# Ionisation energy across films that contain vanadium: progress toward a match

Our aim was to identify, among 15 films that contain vanadium, a crystal with an ionisation energy of 4.961 eV to within 0.100 eV. Each candidate's ionisation energy was calculated in turn with PBEsol in Quantum ESPRESSO 7.5. The table below lists the mean nearest-neighbour distance of the candidates, taken from calculations carried out earlier.

```
candidate,crystal structure,film,mean nearest-neighbour distance (Å)
VGaS4(110),Cmcm,5.6 Å,2.139
VSnO4(100),Cmmm,6.5 Å,1.880
VInC2(10-10),P6_3mc,8.9 Å,1.945
V2SO4(010),–,"12 Å, S at the surface",1.742
YVO4(001),I4_1/a,5.6 Å,1.796
NbVO4(110),I4_1md,4.7 Å,1.852
V2CdO6(010),C2/m,3.5 Å,1.750
NaVO3(001),C2/c,8.3 Å,1.819
LiVF4(110),I4_1/a,3.4 Å,1.860
YVPb2O6(010),Amm2,6.2 Å,1.945
V2Pt2SiPb(110),–,"8 Å, Pb at the surface",2.473
VGe2Sb(11-20),R3m,3.6 Å,2.409
Na3VO4(100),I-42m,5.0 Å,1.882
BiVO4(001),I4_1/a,8.7 Å,1.823
NbVN2(11-20),P3m1,6.1 Å,1.884
```

The selection was guided by the trend seen earlier for films that contain vanadium, in which a larger mean nearest-neighbour distance mostly comes with a lower ionisation energy.

Our starting point was NaVO3(001), for which the calculation gave 6.998 eV.

Since the value lay above the target, the next candidate was VGaS4(110), which has a larger mean nearest-neighbour distance of 2.139 Å, and its calculation returned 4.686 eV.

As that fell short of the target, VInC2(10-10) followed, a crystal with a smaller mean nearest-neighbour distance (1.945 Å), and it gave 4.932 eV.

The search therefore stopped with this crystal as the one being looked for.